I wanted to find the pressure at which BiSbTe3 (R3m) had a lattice parameter a of 4.3375 Å, to within 0.0090 Å, and ran PET-OMat-S+D3(BJ) calculations in UPET 0.3.1 to find it. I was limited to runs at 0, 1.5, 3 and 4.5 GPa, so no intermediate settings were tried.

I started at 1.5 GPa, which gave 4.2944 Å. Since pressure usually shortens the lattice parameters and the current value was too low, the next run went to 0 GPa. That run gave 4.3432 Å. The result was within the tolerance, which ended the search after two runs.